A target linear thermal expansion coefficient at 300 K among crystals that contain lanthanum

The search covers 12 crystals that contain lanthanum. The target is a linear thermal expansion coefficient at 300 K of 14.13 ×10⁻⁶/K with a tolerance of 0.40 ×10⁻⁶/K, and each candidate is calculated singly with PET-OMAD-S in UPET. The shear modulus of every candidate is known from earlier calculations. The following table collects these values.

| candidate | structure | shear modulus (GPa) |
|---|---|---|
| LaYNb2O8 | C2 | 51 |
| LaRu2As2 | I4/mmm | 59 |
| LaRh3B | Pm-3m | 59 |
| La2PS | P4/mmm | 26 |
| LaYSe2 | P4/mmm | 23 |
| La4P3Se | Pm-3m | 21 |
| LaRu3B2 | P6/mmm | 79 |
| LaOF | R-3m | 81 |
| LaAlGe | I4_1md | 41 |
| La2PTe | P4/mmm | 19 |
| LaCu2Si2 | Fmmm | 64 |
| LaSn2Pb | P4/mmm | 15 |

For crystals that contain lanthanum, the linear thermal expansion coefficient at 300 K has mostly decreased as the shear modulus increased in earlier results. The choice of the next candidate follows this pattern.

The calculation begins with LaYSe2 and yields 15.56 ×10⁻⁶/K. The result is above the target. Moving to a higher shear modulus leads to La2PS, whose shear modulus is 26 GPa. The calculation gives 14.16 ×10⁻⁶/K. It meets the target of 14.13 ×10⁻⁶/K within the tolerance. The search ends after two runs.